At which biaxial strain in the (0001) plane does the static permittivity of Mg3P2 (P-3m1) reach 20.74, within 0.09? Calculations with PBEsol in VASP answer this. Calculations can be done at -1, -0.5, 0, +0.5 and +1 % and at no other setting.

At -0.5 %, the first run gives 20.55. This is too low, and one run does not show which way to go, so a second run is made at 0 %. It gives 21.00. Both -0.5 % and 0 % miss 20.74, although the target lies between their results and no setting exists between them. The best available choice is -0.5 %, which gives 20.55. A linear estimate puts the crossing near -0.29 %.